I want the share of Zr replaced by Ti that brings the density of ZrN (rock salt) to 6.44 g/cm³, within 0.10 g/cm³, and I find it through PET-OMAD-S calculations in UPET 0.3.1. The workflow only runs at a fixed set of settings, so I can choose among 0, 33.3, 66.7 and 100 % and no other values.

Starting at 66.7 %, I get 6.22 g/cm³. That is too low, and one run does not tell me which way to go, so I make a second run at 0 %. It gives 7.42 g/cm³.

The results at 0 % and 66.7 % bracket the target. A run at 33.3 %, in between, gives 6.84 g/cm³. The search ends without a match. The target of 6.44 g/cm³ lies between the results for 33.3 % and 66.7 %, two neighbouring settings, but neither result is within the tolerance. The closest is 66.7 %, with 6.22 g/cm³. A straight line between the two results reaches the target at about 55 %.